The question is at which biaxial strain in its plane the electron affinity of PdPtS4 (single layer) reaches 5.186 eV, within 0.010 eV. Calculations with PBE in GPAW 26.7.0 answer it. The structures used here come from an earlier relaxation with PBEsol. Runs are available only at -3, -1.5, 0, +1.5 and +3 %.

The first setting is 0 %. It gives 5.122 eV. This is below the target. A second run at -3 % is needed to see the trend. It gives 5.056 eV. A straight line through the last two results meets the target near +2.9 %. The run at +3 % gives 5.255 eV. A straight line through the last two runs reaches the target at about +0.9 %. The nearest available setting is +1.5 %. It gives 5.186 eV. The target of 5.186 eV is reached within the tolerance. The search ends here after four runs.

Below is a table of all runs from this description, listed in order of execution.

| strain (%) | electron affinity (eV) |
|---|---|
| 0 | 5.122 |
| -3 | 5.056 |
| 3 | 5.255 |
| 1.5 | 5.186 |